Calculations with rVV10, run in VASP 6.6.1, are used here to find the biaxial strain in the (001) plane that brings the mean nearest-neighbour distance of Na2S (antifluorite) to 2.809 Å within 0.003 Å. The calculations can only be run at a fixed set of settings: -2, -1, 0, +1 and +2 %.

To begin with, a calculation at 0 % yields 2.820 Å.

The result so far is too high, and physics points the way: stretching a crystal usually moves its atoms apart. Moving accordingly to -1 % gives 2.807 Å. This lands close enough to the target of 2.809 Å, and the search stops there.